Crystals that contain nickel: screening for a target formation energy

This report follows a search among 10 crystals that contain nickel. The target is a formation energy of -0.093 eV/atom within 0.020 eV/atom, and we calculate each candidate with PBE in Quantum ESPRESSO. Each candidate comes with a known mean atomic mass, listed below.

| candidate | mean atomic mass (u) |
|---|---|
| Fe2Ni9Pt (P4/mmm) | 70 |
| Al8Ni2Cu4IrRu (Immm) | 55 |
| Ni2PdRuSi8 (P4/mmm) | 46 |
| NiSb2 (Pnnm) | 101 |
| Fe2Ni3Pt3 (C2/m) | 109 |
| Ni2Pd (CdI2 type) | 75 |
| Fe2Ni8PdPt (P2/m) | 74 |
| Al3Ni (Pnma) | 35 |
| Ni3RuSi2 (P-3m1) | 56 |
| Sc2FeNiO6 (R3) | 30 |

Earlier results for crystals that contain nickel show that those with a higher mean atomic mass mostly have a higher formation energy, and this guides the choice. The first candidate is Al8Ni2Cu4IrRu, and its formation energy comes out at -0.474 eV/atom. The result is too low, so we move to a crystal with a higher mean atomic mass: Fe2Ni9Pt, with 70 u. It gives -0.082 eV/atom. This is the crystal in question, and the search ends after two runs.